The question is at which biaxial strain in the (001) plane the density of Si2GeC (P-4m2) equals 3.581 g/cm³, to within 0.007 g/cm³. It is answered by GFN1-xTB calculations carried out in tblite. Runs are available only at the following settings: -2, -1, 0, +1 and +2 %.

Starting at +2 %, the result is 3.512 g/cm³. The current result is too low. It is known that stretching a crystal usually lowers its density. Accordingly, +1 % is chosen next. Result: 3.548 g/cm³. Assuming a linear dependence between the last two runs gives +0.1 %. The closest setting available, 0 %, yields 3.585 g/cm³. This meets the target within the tolerance, which concludes the search.